Worked exercise: finding the biaxial strain in the (001) plane that gives Si13Ge (Cm) a chosen mean nearest-neighbour distance

Problem: at which biaxial strain in the (001) plane does the mean nearest-neighbour distance of Si13Ge (Cm) reach 2.3386 Å, within 0.0030 Å? We answer this with calculations using Tersoff in LAMMPS. Runs are possible only at the settings -4.5, -3, -1.5 and 0 %.

The first run is at −4.5 %. It gives 2.3040 Å. Physics helps here: stretching a crystal usually moves its atoms apart. The current value is too low. So we move to −3 %. Its result is 2.3204 Å. The linear estimate is −1.3 %. Of the available settings, −1.5 % is nearest. It yields 2.3379 Å. The result agrees with the target 2.3386 Å within the tolerance. We stop after three runs.